### Selecting a crystal from the crystals that contain iodine by its effective electron mass

Calculations with SIESTA at the LDA level were carried out candidate by candidate to find which of 9 crystals that contain iodine has an effective electron mass of 0.95 mₑ within 0.01 mₑ. The crystal structures used in these calculations had previously been relaxed at the PBE+D3(BJ) level.

From earlier calculations, the band gap is available for all candidates. These values are listed below.

| candidate | structure | band gap (eV) |
|---|---|---|
| ZrHfI2N2 | R3m | 0.60 |
| Sb4Se3SI4 | Pm | 1.18 |
| BiSeI | Pnma | 1.33 |
| LiAlI4 | I4_1md | 0.94 |
| SbSeI | Pnma | 1.21 |
| LiInPI | R3m | 0.56 |
| Sb2SeSI2 | Pmc2_1 | 1.20 |
| Sb4SeS3I4 | Pm | 1.29 |
| SbSI | Pnma | 1.41 |

The choice among the candidates is guided by earlier results for crystals that contain iodine, in which a larger band gap mostly came with a smaller effective electron mass. Calculated first, SbSI has an effective electron mass of 0.30 mₑ. Since the result falls short of the target, we moved to a smaller band gap and calculated ZrHfI2N2 (0.60 eV), obtaining 0.95 mₑ. Since this lies within the tolerance, this crystal is the one that was looked for, and two runs were needed in all.